### Finding a crystal with a wanted Young's modulus among crystals of space group Imma that contain sulfur

Among 9 crystals of space group Imma that contain sulfur, we want one with a Young's modulus of 231.1 GPa, accepting a deviation of up to 2.0 GPa. The candidates are run one by one with PBEsol in VASP. For each candidate, the volume per atom is known from previous calculations, as listed below.

```
candidate  volume per atom (Å³)
HfSnS4                    22.77
K2Li2SeS                  22.45
SnSO                      18.46
Li2HSCl                   18.54
Sr3SiS                    33.07
ZrHfSi2S2                 16.38
K2Li2TeS                  25.38
TiSnS4                    21.19
Ca3SiS                    27.50
```

Among crystals of space group Imma that contain sulfur, a larger volume per atom has mostly gone together with a lower Young's modulus in earlier results. That trend helps decide which candidate to try next.

Our first calculation was for K2Li2TeS. Its Young's modulus is 34.1 GPa.

Since the value is too low, we picked ZrHfSi2S2, which has a smaller volume per atom of 16.38 Å³. The result is 230.6 GPa.

The result lies close enough to 231.1 GPa, which makes this crystal the one we wanted. The search ended after two runs.